## Tuning the maximum zone-centre phonon frequency without LO shift of SrClF (P4/nmm) by strain along [100] under uniaxial stress

To find the strain along [100] under uniaxial stress that gives SrClF (P4/nmm) a maximum zone-centre phonon frequency without LO shift of 305.2 cm⁻¹ (within 0.4 cm⁻¹), we ran a series of PBEsol calculations in VASP. For this question, the choice is limited to -1.5, 0, +1.5 and +3 %, since those are the only settings at which runs are possible.

We start at 0 %. This gives 311.0 cm⁻¹.

The value is above the target. With only one point we cannot tell the direction, so we try +3 %, which gives 305.2 cm⁻¹.

This falls inside the tolerance, so no further runs are needed. In total the search took two runs.